This brief seeks the biaxial strain in the (001) plane that brings the volume per atom of SrLi2GeS4 (I-42m) to 19.421 Å³ within 0.030 Å³, using LDA in VASP. Runs can be performed only at -1.6, -0.8, 0, +0.8 and +1.6 %.

The first run, at +0.8 %, gives 19.860 Å³. Current value: too high. As stretching a crystal usually gives it more volume, the search turns to −0.8 %, which returns 19.550 Å³. By a linear estimate the target lies at about −1.47 %. The nearest setting is −1.6 %, and it returns 19.423 Å³. This is within the tolerance, so the search ends.